We search 10 films with (110) faces that contain silver for a work function of 4.1 eV, within 0.1 eV, running r2SCAN in VASP 6.6.1 for one candidate at a time.

The table below lists the mean nearest-neighbour distance for each candidate, taken from earlier calculations.

| candidate | crystal structure | film | mean nearest-neighbour distance (Å) |
|---|---|---|---|
| Ag5Au4(110) | I4/mmm | 12.2 Å | 2.8802 |
| YAg(110) | CsCl type | 15.2 Å | 3.0477 |
| Al3Cu2Ag(110) | P2/m | 7.1 Å | 2.4604 |
| LiAg(110) | – | 10 Å, Ag at the surface | 2.5990 |
| ZrAg(110) | P4/nmm | 7.3 Å | 2.8682 |
| TiCu2AgW(110) | I4mm | 3.8 Å | 2.5390 |
| NiCu2Ag(110) | P4mm | 5.7 Å | 2.4480 |
| Cu2AgPt(110) | Pmm2 | 8.8 Å | 2.5880 |
| ScAg(110) | CsCl type | 14.4 Å | 2.8895 |
| CdAg(110) | CsCl type | 7.0 Å | 2.8976 |

The choice is guided by earlier results for films with (110) faces that contain silver, where a larger mean nearest-neighbour distance mostly went along with a smaller work function. We start with NiCu2Ag(110). Its work function comes out as 4.7 eV. That result is too high, so a crystal with a larger mean nearest-neighbour distance comes next: LiAg(110), whose mean nearest-neighbour distance is 2.5990 Å. It gives 3.8 eV. A straight line through the last two results puts the target at a mean nearest-neighbour distance of about 2.5487 Å. Of the remaining candidates, TiCu2AgW(110) comes closest, with 2.5390 Å, and gives 4.1 eV. The value is within the tolerance, so the search ends with this crystal after three runs.